Selecting a crystal by minimum optical phonon frequency from crystals of space group P3m1

Among 10 crystals of space group P3m1, we look for one whose minimum optical phonon frequency equals 89.41 cm⁻¹, within 4.00 cm⁻¹, calculating one candidate after another with PBE in VASP.

For all candidates, the mean atomic mass is available beforehand, as listed below.

```
candidate,mean atomic mass (u)
Mg2HgTe2S,89
ZnCd3Se4,90
AlGa2P3,43
Cd2PCl,73
Mg2ZnAsP,44
Mg4SiGeO8,23
In2BSb2As,93
InBPN,43
NiPtRu2,114
ScCuTe2,91
```

For crystals of space group P3m1, earlier results indicate that the mean atomic mass and the minimum optical phonon frequency mostly move in opposite directions. The search therefore picks candidates by their mean atomic mass.

The search begins with InBPN. Its minimum optical phonon frequency comes out at 128.60 cm⁻¹. The result lies above the target. We move to a higher mean atomic mass and take Mg2HgTe2S (89 u), which yields 26.11 cm⁻¹. Since the value is too low, the next choice is Mg2ZnAsP, with a lower mean atomic mass of 44 u. The calculation returns 110.34 cm⁻¹. Too high, so we turn to Cd2PCl, whose mean atomic mass of 73 u is higher. It gives 33.57 cm⁻¹. This concludes the search with no crystal found. The data collected so far, together with the rule that steers the search, require mean atomic mass between 44 u and 73 u for a crystal at 89.41 cm⁻¹. None of the remaining candidates meets this condition. The closest case is that of Mg2ZnAsP, at 110.34 cm⁻¹, and the search stops after four runs.